At which biaxial strain in the (001) plane does the mean nearest-neighbour distance of Na2CaOF2 (P4/mmm) come to 2.299 Å, within 0.001 Å? This was answered with PBE calculations in Quantum ESPRESSO 7.5. Runs were possible only at -1, -0.5, 0, +0.5 and +1 %.

A first calculation at 0 % returned 2.297 Å.

One run below the target left the direction open, so the next was made at -0.5 %. It gave 2.302 Å.

Results for the neighbouring settings -0.5 % and 0 % fell on either side of 2.299 Å, both outside the tolerance, so no setting was found. Interpolating linearly gave about -0.20 %. The closest run was 0 %, with 2.297 Å.